### The pressure at which AlBAs2 (P-4m2) reaches a target basal-plane lattice thermal conductivity at 300 K

We look for the pressure at which the basal-plane lattice thermal conductivity at 300 K of AlBAs2 (P-4m2) reaches 79.41 W/(m K) within 0.80 W/(m K), and answer this with PET-OMat-S calculations in UPET 0.3.1. The available settings are 0, 2, 4 and 6 GPa, and no others.

A first calculation at 4 GPa gives 92.06 W/(m K). To find the direction from a value that is too high, we add a run at 0 GPa, which yields 79.19 W/(m K). With this value inside the tolerance, no further run is needed. By interpolation, we estimate that exactly 79.41 W/(m K) lies at about 0.07 GPa.